The formation energy of 14 crystals that contain nickel is calculated one by one with PBEsol (VASP) until one reaches -0.6008 eV/atom within 0.0400 eV/atom. Candidates with their mean nearest-neighbour distance, as calculated before:

| candidate | mean nearest-neighbour distance (Å) |
|---|---|
| Zr3Ta3NiGe2 (P-62m) | 2.665 |
| FeNi2Ir3Si3 (P3m1) | 2.317 |
| NiW (Pmma) | 2.586 |
| Ni2SeO (R-3m) | 2.194 |
| ZrTi3Ni4Sn4 (P-43m) | 2.553 |
| CoNiS2 (P-3m1) | 2.296 |
| CoNi5PdIrSi8 (Pm) | 2.283 |
| Co4NiCu2Pt (P2/m) | 2.475 |
| FeNi6Pd (P4/mmm) | 2.460 |
| NiCu4Pd7Sn4 (P-43m) | 2.654 |
| FeNi2O4 (spinel) | 1.903 |
| Sc2NiSnO6 (P-6m2) | 1.974 |
| Al6CoNiCu4 (P2/m) | 2.470 |
| Co2Ni2IrSi10 (R3m) | 2.305 |

The choice of candidates relies on earlier results for crystals that contain nickel, in which a larger mean nearest-neighbour distance has mostly come with a higher formation energy.

Began with NiCu4Pd7Sn4, which gives -0.3783 eV/atom. Too high, so the search moves to a smaller mean nearest-neighbour distance. ZrTi3Ni4Sn4, with 2.553 Å, gives -0.6199 eV/atom. That meets the target of -0.6008 eV/atom, so this crystal is the one looked for. Stopped after two runs.